## Finding the biaxial strain in the (001) plane that gives ZrHfMo2Si2 (Pmc2_1) a target mean nearest-neighbour distance

This search looks for the biaxial strain in the (001) plane that brings the mean nearest-neighbour distance of ZrHfMo2Si2 (Pmc2_1) to 2.5606 Å within 0.0020 Å, using CP2K with PBEsol. The settings available for a run are -1.6, -0.8, 0, +0.8 and +1.6 %, and nothing in between.

Running at 0 % first, we obtain 2.5789 Å. The result so far is too high. Since stretching a crystal usually moves its atoms apart, the next run moves to −0.8 %, which gives 2.5704 Å. A straight line through the last two runs reaches the target at about −1.72 %. The nearest available setting is −1.6 %, which gives 2.5618 Å. Since the value is within the tolerance, the workflow stops at this point.